Among 11 crystals that contain scandium, which one has an effective hole mass of 0.44 mₑ (within 0.08 mₑ)? We compute candidates singly with optB86b-vdW in VASP 6.6.1. The calculations start from structures already relaxed with PBEsol. Earlier calculations give the band gap of each candidate, as the following table lists.

```
candidate,structure,band gap (eV)
YScAlN3,I4mm,0.4
ScInN2,I4_1/amd,1.6
LaScAl2O6,I-42m,3.1
YScInN3,I4mm,0.6
LaYScBiO6,Pm,2.1
LaScAlBiO6,Pm,2.0
ScNbO4,P-4m2,1.8
ScInO3,C2/m,3.0
ScInN2,R3m,1.3
LaScInBiO6,Pm,2.1
La2ScAlO6,P4/mmm,3.0
```

For crystals that contain scandium, earlier results link a larger band gap mostly to a larger effective hole mass. We pick candidates with this in mind.

1. The search begins with ScNbO4 and obtains 1.28 mₑ.
2. Too high, so we turn to a smaller band gap and pick ScInN2 (R3m) (1.3 eV). The result is 0.94 mₑ.
3. A straight line through the last two results places the target at a band gap of about 0.6 eV. Among the remaining candidates, YScInN3 comes nearest, with 0.6 eV, and gives 0.39 mₑ.

This meets the target 0.44 mₑ, so this crystal is the one we look for. The search ends after three runs.